### Setting the strain normal to the plane of La3In (Cu3Au type) by adjusting the biaxial strain in the (110) plane

Which biaxial strain in the (110) plane brings the strain normal to the plane of La3In (Cu3Au type) to −0.86 %, within 0.20 %? r2SCAN calculations in the unnamed code give the answer. Calculations can be done at -2, -1, +1 and +2 % and at no other settings.

The search starts at −1 %, which gives 0.80 %.

A crystal that is stretched in a plane usually gets thinner across it. With the current value too high, the next setting is +1 %, which yields −0.73 %.

That meets the target: at +1 %, the result is −0.73 %, after two runs.